For GaP (R-3m), the share of P replaced by N is sought at which the mean nearest-neighbour distance comes to 2.11 Å within 0.03 Å. The runs use PET-OMAD-S in UPET. Calculations are available only at the following settings: 0, 25, 50, 75 and 100 %.

The first run, at 50 %, gives 1.90 Å. A second run is needed to find the direction, since the value is too low. At 25 % it gives 2.09 Å. The result meets the target of 2.11 Å within the tolerance, so no further run is needed. The search took two runs.